For LaPt2B (P6_222), the biaxial strain in the (0001) plane is sought at which the mean nearest-neighbour distance equals 2.3718 Å to within 0.0007 Å. The calculations use PET-OMAD-S in UPET. The available settings are limited to 0, +1.5, +3 and +4.5 %, and no runs can be made at other values.

The initial run at 0 % gives a value of 2.3566 Å. The value obtained is too low. Physically, stretching a crystal usually moves its atoms apart. The search accordingly proceeds to +1.5 %, with a result of 2.3681 Å. The change was in the right direction but too small. A run further on, at +4.5 %, gives 2.3719 Å. This result, 2.3719 Å at +4.5 %, meets the target of 2.3718 Å. The search ends after three runs.